**A target minimum direct gap among crystals of space group Pnma that contain selenium**

There are 8 crystals of space group Pnma that contain selenium to choose from, and the target is a minimum direct gap of 0.846 eV, within 0.020 eV. Each candidate gets its own PBE+D3(BJ) calculation in GPAW 26.7.0. For every candidate, the mean atomic mass is known in advance, as follows.

```
candidate,mean atomic mass (u)
SbSeI,109.2
In2Se3,93.3
As2Se3,77.4
P2Se3,59.8
Bi2Se3,131.0
BiSeCl,107.8
BiSbSe3,113.5
WTeSe,130.1
```

Among crystals of space group Pnma that contain selenium, a higher mean atomic mass has mostly gone together with a larger minimum direct gap in earlier results, and that pattern guides the search.

To begin, Bi2Se3 is calculated. Its minimum direct gap is 0.916 eV. Above the target, then. Next in line is WTeSe, chosen for its lower mean atomic mass of 130.1 u, and it gives 0.908 eV. Since the value is above the target, BiSbSe3 follows, its mean atomic mass of 113.5 u being lower. It returns 0.834 eV. This crystal fits, and the search ends here.